Bi3As5 (R3m): setting the lattice parameter a with the pressure

At what pressure does the lattice parameter a of Bi3As5 (R3m) come to 8.160 Å, within 0.004 Å? Calculations with PBEsol in VASP answer this. The available settings are limited to 0, 1, 2 and 3 GPa.

Starting at 3 GPa, the result is 8.135 Å. Our current value is too low, and pressure usually shortens the lattice parameters. The search therefore moves to 2 GPa, which gives 8.162 Å. This lies within the tolerance around the target of 8.160 Å, and the search stops after two runs. To hit 8.160 Å exactly, interpolation between the runs suggests a setting of about 2.07 GPa.